The question is at which pressure the density of Nb6PbS16 (Amm2) equals 4.246 g/cm³, to within 0.020 g/cm³. It is answered by PET-OMat-S calculations carried out in UPET. Runs are available only at the following settings: 0, 1, 2 and 4 GPa.

First run: setting 0 GPa, result 3.944 g/cm³. As pressure raises the density, a value that is too low indicates on which side to continue. The next run uses 1 GPa and yields 4.030 g/cm³.

A straight line through the last two runs reaches the target at about 3.5 GPa. The nearest available setting is 4 GPa, which gives 4.246 g/cm³. This meets the target within the tolerance, which concludes the search.

The following table lists the runs above in the order in which they were made.

```
pressure (GPa)  density (g/cm³)
0                         3.944
1                         4.030
4                         4.246
```